**Matching a wanted maximum atomic spin moment across crystals of three elements**

The task: find one of 9 crystals of three elements whose maximum atomic spin moment is 4.38 μB, within 0.10 μB. We calculate candidates one by one with PBE+U in VASP.

Here is the volume per atom of each candidate, as known from earlier calculations.

| candidate | structure | volume per atom (Å³) |
|---|---|---|
| Mn2Ge2O7 | C2/m | 12.64 |
| CrCu8O6 | P6_3cm | 12.76 |
| Gd3Pt8Sn3 | Pnnm | 20.25 |
| FeAgF4 | P2_1/c | 14.49 |
| SrEu9Si6 | I4/m | 30.46 |
| Mn7HgO12 | R-3 | 10.63 |
| GdPd4As6 | C2/c | 19.99 |
| Mn4Ag3O8 | Pmmn | 13.67 |
| CdFe2O4 | I4_1/amd | 12.28 |

Earlier results for crystals of three elements show that those with a larger volume per atom mostly have a larger maximum atomic spin moment. We use this to guide the choice. First we calculate Mn2Ge2O7. We get 3.92 μB. Too low. FeAgF4 has a larger volume per atom, 14.49 Å³. Its result is 4.40 μB. This crystal meets the target. No further calculation is needed.